The question addressed here is at which share of Ga replaced by Tl the lattice parameter c of GaCuSe2 (I-42d) comes to 11.31 Å within 0.01 Å. Calculations with r2SCAN in the unnamed plane-wave code provide the answer. Runs can be carried out at 0, 6.25, 10 and 25 %, and at no other setting.

The opening run is made at 10 % and gives 11.19 Å. This value is too low, and a single run does not show which direction to take, so a second run is made at 25 %. It gives 11.31 Å. The result therefore matches the target of 11.31 Å within the tolerance, and no further runs are needed.